The goal here is to find the biaxial strain in the (100) plane at which Al3Ga2As2P3 (Cm) has a mean nearest-neighbour distance of 2.369 Å, within 0.002 Å. We answer this with SevenNet-0, using SevenNet. The set of allowed settings is limited to -4.5, -3, -1.5 and 0 %.

The search begins with a run at 0 %, which gives 2.399 Å. To correct a value that is too high, we use the fact that stretching a crystal usually moves its atoms apart. This leads to -1.5 %, and the run gives 2.384 Å. If we draw a straight line through the last two results, it meets the target at roughly -3.0 %. We use the closest setting, -3 %, and obtain 2.370 Å. This is within the tolerance, so the search ends after three runs.